# A crystal with the chosen formation energy among crystals that contain cadmium

The question is which of 9 crystals that contain cadmium has a formation energy of −0.715 eV/atom, within 0.060 eV/atom. The formation energy is calculated for one candidate at a time with MACE-MPA-0 in MACE. Earlier calculations provide the mean nearest-neighbour distance for all candidates, listed here.

| candidate | structure | mean nearest-neighbour distance (Å) |
|---|---|---|
| Mg2CdAsP | P-4m2 | 2.6879 |
| Zn5CdO6 | R3 | 2.0181 |
| Cd6Sb3As | R-3m | 2.8366 |
| Zn2CdSe2S | Imm2 | 2.4392 |
| CdPbS2 | P3m1 | 2.6454 |
| ZnCdHgTe3 | P3m1 | 2.7845 |
| CdAl2O4 | spinel | 1.9816 |
| Al5Cd | P2/m | 2.8549 |
| Zn6Cd2Se3S5 | P3m1 | 2.4161 |

The choice is guided by earlier results for crystals that contain cadmium. In these, crystals with a larger mean nearest-neighbour distance mostly also have a higher formation energy. The calculation for Mg2CdAsP, the first candidate, gives −0.362 eV/atom. That is too high, so the next candidate should have a smaller mean nearest-neighbour distance: CdPbS2, with 2.6454 Å. It gives −0.485 eV/atom. Too high, so I pick Zn2CdSe2S, whose mean nearest-neighbour distance is smaller at 2.4392 Å. Its result is −0.709 eV/atom. With this, the crystal that meets the target of −0.715 eV/atom is found, and the search ends.